Which thickness of a film with (11-20) faces brings ZnCdTe2 (P3m1) to the wanted band gap

Here is how I looked for the thickness of a film with (11-20) faces that brings the band gap of ZnCdTe2 (P3m1) to 1.435 eV, within 0.030 eV. All runs used LDA in SIESTA 5.4.2. These calculations start from structures that had already been relaxed with r2SCAN. The setup allows runs at 6.6, 8.8, 11 and 13.3 Å, but not at any other setting.

At 8.8 Å, the first result was 1.831 eV. Too high, but with only one run I couldn't tell which way to move. A second run at 11 Å gave 1.598 eV.

That went the right way but not far enough, so I went further, to 13.3 Å. It gave 1.451 eV. Since that falls inside the tolerance, no further runs were needed. In total it took three runs.